Among 11 crystals that contain zirconium, one with a Young's modulus of 105.16 GPa, within 10.00 GPa, was sought by calculating candidates in sequence with UPET 0.3.1 and PET-OMAD-S.

The table below lists the formation energy of each candidate, taken from earlier calculations.

```
candidate          formation energy (eV/atom)
ZrSiGeC (P3m1)                        −0.1080
ZrTiMo4N6 (P-3m1)                     −0.9317
ZrPtSn2Se8 (C2/m)                     −0.5612
ZrNbV4 (Cm)                            0.0222
MgScZr6Si8 (C2)                       −0.8718
Zr3Hf5N8 (Cm)                         −1.9583
ZrTa3C4 (Pm-3m)                       −0.7730
ZrTa4WC6 (P3m1)                       −0.6090
ZrTiSiGe (Pmmm)                       −0.5843
Zr2TaC2N (P3m1)                       −1.1792
Zr3HfCN3 (Pm-3m)                      −1.7414
```

In earlier results for crystals that contain zirconium, those with a higher formation energy mostly had a lower Young's modulus. I relied on this when choosing the next candidate.

I began with ZrNbV4, which gave 41.73 GPa. To bring the value up, I chose ZrSiGeC, whose formation energy is lower at −0.1080 eV/atom. Its result was 104.07 GPa. With this result inside the tolerance, this crystal is the one sought, found after two runs.